Which strain along [001] under uniaxial stress brings BaYMn2O5 (P4/mmm) to the wanted net spin moment per atom

At which strain along [001] under uniaxial stress does BaYMn2O5 (P4/mmm) reach a net spin moment per atom of 0.822 μB, within 0.004 μB? I worked this out with PBEsol calculations in VASP 6.6.1. Only -2.4, -1.2, 0, +1.2 and +2.4 % are available as settings for these runs.

At 0 %, the first result was 0.878 μB. The value was above the target, so I added a run at +1.2 % to see the direction. That gave 0.895 μB. Since the last step went the wrong way, I switched to −1.2 % on the other side and got 0.820 μB. That was close enough, so the search ended after three runs.